Finding the thickness of a film with (001) faces that gives HfO2 (P2_1/c) the wanted band gap

Which thickness of a film with (001) faces gives HfO2 (P2_1/c) a band gap of 4.806 eV, within 0.030 eV? Calculations with r2SCAN+D3(BJ) in the unnamed code settle this. We can run the calculations only at 5.2, 7.9, 10.5 and 13.1 Å.

The first run, at 13.1 Å, gives 4.270 eV. We begin at the edge of the range and get a value that is too low. This leaves one direction open, so we continue with 10.5 Å and obtain 4.684 eV. The last step goes the right way but not far enough, so we continue to 5.2 Å. It gives 4.792 eV. This lies within the tolerance, so the search stops here after three runs.

The table gives the full list of runs in the order in which they were made.

```
thickness (Å)  band gap (eV)
13.1                   4.270
10.5                   4.684
5.2                    4.792
```